The task is to find a crystal with a mean nearest-neighbour distance of 2.4666 Å, within 0.0400 Å. There are 15 crystals of space group P-4m2 to choose from. We calculate them one by one with LDA in Quantum ESPRESSO 7.5. Each candidate's mean atomic mass is known in advance. It is listed below.

```
candidate	mean atomic mass (u)
AlBN2	16.45
ZnCd3Te4	114.13
MgZnO2	30.42
In2PN	68.66
Zn3CdO4	46.57
GaAlAs2	61.64
MgCdSe2	73.66
Ge2SnPb	117.79
AlInAs2	72.91
RbGaCuAs2	73.72
RbGaCuN2	49.35
GeSiC2	31.18
B2AsN	27.64
Li2MgZnAs2	42.23
Ge2SnC	69.00
```

For crystals of space group P-4m2, earlier results link mean atomic mass and mean nearest-neighbour distance. Where the mean atomic mass is higher, the mean nearest-neighbour distance is mostly larger too. This helps us pick candidates. We start with B2AsN. The result is 1.7602 Å. This lies below the target. So we move to a higher mean atomic mass. RbGaCuAs2 has 73.72 u and gives 2.6304 Å. A linear estimate through the two most recent results gives a mean atomic mass of about 65.05 u. Of the candidates still available, GaAlAs2 lies nearest at 61.64 u, and its result is 2.4349 Å. This is the crystal we want. It took three runs to find it.